## Which biaxial strain in the (001) plane gives GaMo4Se8 (F-43m) the in-plane stress we want

I search for the biaxial strain in the (001) plane that gives GaMo4Se8 (F-43m) an in-plane stress of -2.63 GPa, within 0.20 GPa. The runs use PBEsol in GPAW. I can run the calculations at -1.6, -0.8, +0.8 and +1.6 % and at no other settings.

The first run, at +0.8 %, gives 1.12 GPa.

So far the value comes out too high. I choose -1.6 % next because more stretching needs more tensile stress, and it gives -2.72 GPa.

That result is close enough to -2.63 GPa, and the search ends after two runs.